Here the biaxial strain in the (100) plane is varied until the volume per atom of ZrHf2Ti2N5 (Imm2) comes to 10.69 Å³, allowing 0.02 Å³ either way. Each run is an r2SCAN calculation in VASP. Runs can be set up at -1.6, -0.8, 0, +0.8 and +1.6 %, but not at any setting other than these.

The first run, at +1.6 %, gives 11.17 Å³. So far the result is too high, and because stretching a crystal usually gives it more volume, the search moves to +0.8 %. That run gives 11.05 Å³. A linear estimate based on the last two runs suggests -1.60 %. The closest setting is -1.6 %, and the calculation there gives 10.69 Å³. That falls within the tolerance around the target, which ends the search.